The task is to find, among 11 films that contain tellurium, a crystal with an electron affinity of 3.889 eV, within 0.040 eV. Candidates are calculated one at a time with HSEsol in VASP 6.6.1. The crystal structures had been relaxed beforehand with r2SCAN.

Earlier calculations give the following values of band gap for the candidates.

| candidate | crystal structure | film | band gap (eV) |
|---|---|---|---|
| GeSn2Te2Se(11-20) | P3m1 | 8.5 Å | 1.1 |
| Ag2HgSiTe4(100) | I-42m | 15.7 Å | 1.2 |
| HgCdTe2(11-20) | P3m1 | 4.6 Å | 2.6 |
| GeSnTeSe(11-20) | R3m | 6.3 Å | 0.9 |
| ZnHg2Te3(010) | Imm2 | 6.9 Å | 1.7 |
| Cd5TeSe2S2(100) | I-4m2 | 4.3 Å | 2.4 |
| Pb2TeS(11-20) | R-3m | 6.7 Å | 0.2 |
| Cd2Hg3Te3Se2(010) | Cm | 9.2 Å | 1.5 |
| Cd5Te4S(11-20) | R3m | 9.0 Å | 2.1 |
| Sc2GeTe4(100) | I-4m2 | 8.7 Å | 1.1 |
| ZnHgTeSe(11-20) | R3m | 6.5 Å | 1.7 |

In earlier results for films that contain tellurium, the electron affinity is mostly smaller when the band gap is larger. This relation is used to select the next candidate. For Sc2GeTe4(100), the first candidate, the electron affinity comes out as 3.964 eV. Since the value exceeds the target, a crystal with a larger band gap is chosen next. This is Ag2HgSiTe4(100), at 1.2 eV, which gives 4.709 eV. The result of Ag2HgSiTe4(100) did not follow the working rule and moved away from the target. Other factors besides the band gap are involved, and further candidates are calculated. With the result too high, the search turns to a larger band gap. Cd5TeSe2S2(100), with 2.4 eV, gives 3.579 eV. Drawing a straight line through the two latest results gives a band gap of roughly 2.1 eV. Among the candidates left, Cd5Te4S(11-20) (2.1 eV) is closest and gives 3.875 eV. The search ends here, since this crystal meets the target within the tolerance.